**Density of Al2SeS (R3m) as a function of biaxial strain in the (0001) plane: locating a target value**

Using UPET with PET-OMAD-S+D3(BJ), a series of runs is made to locate the biaxial strain in the (0001) plane at which the density of Al2SeS (R3m) matches 3.037 g/cm³ to within 0.008 g/cm³. Calculations can be run only at the following settings: -1.2, 0, +1.2 and +2.4 %.

A first calculation at 0 % returns 3.138 g/cm³. It is known that stretching a crystal usually lowers its density. With the present value too high, the search therefore moves to +1.2 %, which returns 3.088 g/cm³. The last two points, joined by a straight line, meet the target at around +2.4 %. Taking the nearest available setting, +2.4 %, the result is 3.042 g/cm³. That lies within tolerance of the target of 3.037 g/cm³, and the search stops after three runs.